Calculations with MACE-MPA-0+D3(BJ) in MACE are used to locate the share of Mg replaced by Ca at which the bulk modulus of MgHgO2 (R-3m) reaches 84.1 GPa to within 2.0 GPa. Runs are limited to 0, 33.3, 66.7 and 100 %, and no intermediate settings are available.

The initial calculation at 0 % yields 95.8 GPa.

A value that is too high at the outermost setting leaves only one direction for the search. The next run therefore used 33.3 %, and the value obtained was 88.4 GPa.

Drawing a straight line through the two most recent points gives about 53 % for the target. The closest setting we can use is 66.7 %, and it yields 78.8 GPa.

No setting meets the tolerance. The target of 84.1 GPa lies between the results for the neighbouring settings 33.3 % and 66.7 %, but neither is close enough. The closer of the two is 33.3 %, with 88.4 GPa, and a straight line between the two results reaches the target at about 48 %.